### Finding the biaxial strain in the (0001) plane at which ZrTiMn2O6 (R3) reaches a target band gap

For ZrTiMn2O6 (R3), the biaxial strain in the (0001) plane giving a band gap of 1.51 eV within 0.01 eV is located with mBJ calculations in VASP. Before the calculations, each structure was relaxed with PBEsol. Computations were restricted to 0, +1.2, +2.4 and +3.6 %.

The first run, at 0 %, gives 1.31 eV.
The value from the first run, made at an extreme setting, is below the target. The search therefore moves to the settings on one side, starting with +1.2 %, which gives 1.37 eV.
A straight line through the last two runs reaches the target at about +4.0 %. The nearest available setting, +3.6 %, gives 1.50 eV.
The result matches the target of 1.51 eV within tolerance, and no further runs are needed.